**A target substitution energy among point defects in crystals that contain nitrogen**

Calculations with LDA in VASP 6.6.1 are used to find which of 10 point defects in crystals that contain nitrogen has a substitution energy of 2.2 eV, within 0.3 eV. They are made for one candidate at a time. Previous calculations provide the change in volume per atom for all candidates. They are shown in the table that follows.

| candidate | crystal structure | defect | change in volume (%) |
|---|---|---|---|
| Si3Ge3N8 | P-6 | B-doped, cell of 28 atoms | -2.43 |
| Ti2Nb2CN3 | I4/mmm | O-doped, cell of 32 atoms | 0.31 |
| Al5GaPN5 | P3m1 | Hg-doped, cell of 36 atoms | 2.58 |
| AlB5N6 | Cm | C-doped, cell of 48 atoms | 0.51 |
| TaNb3CN3 | P4mm | W-doped, cell of 32 atoms | -0.33 |
| HfNbN2 | P-3m1 | W-doped, cell of 32 atoms | -0.38 |
| InAlN2 | P3m1 | Si-doped, cell of 36 atoms | -0.05 |
| HfWN | P31m | P-doped, cell of 27 atoms | 3.65 |
| YSc2AlN4 | Pmmm | O-doped, cell of 32 atoms | -0.37 |
| Ge3Sn3N8 | Pm | Al-doped, cell of 28 atoms | -2.01 |

The choice is guided by what earlier results show for point defects in crystals that contain nitrogen: a larger change in volume per atom usually comes with a higher substitution energy.

The search starts with Hg-doped Al5GaPN5. Its substitution energy is 4.2 eV.

This is too high, so the next candidate should have a smaller change in volume per atom: C-doped AlB5N6, with a change in volume per atom of 0.51 %. It gives 4.6 eV.

Contrary to the rule of thumb, C-doped AlB5N6 lies further from the target. Evidently the change in volume per atom is not the whole story, and we continue. To bring the value down, we move to a smaller change in volume per atom and take W-doped HfNbN2, at -0.38 %. The calculation gives 2.2 eV.

Its result lies within the tolerance of the target, so this is the crystal sought, found after three runs.